Tuning B2SbAs (P-4m2) to a chosen in-plane stress by varying the biaxial strain in the (001) plane

Using GPAW 26.7.0 with PBE, we search for the biaxial strain in the (001) plane at which B2SbAs (P-4m2) has an in-plane stress of 2.612 GPa, to within 0.500 GPa. Runs can be done at -2, -1, +1 and +2 %, but not at any setting in between or beyond.

The first run, at -1 %, gives -2.528 GPa.

The current result is too low. Given that more stretching needs more tensile stress, the setting +2 % is the sensible next step, and it yields 4.485 GPa.

A straight line through the last two runs reaches the target at about +1.2 %. The nearest available setting is +1 %, which gives 2.334 GPa.

That meets the target of 2.612 GPa. The search is complete after three runs.

The following table gathers the runs above, listed in the sequence in which they were performed.

| strain (%) | in-plane stress (GPa) |
|---|---|
| -1 | -2.528 |
| 2 | 4.485 |
| 1 | 2.334 |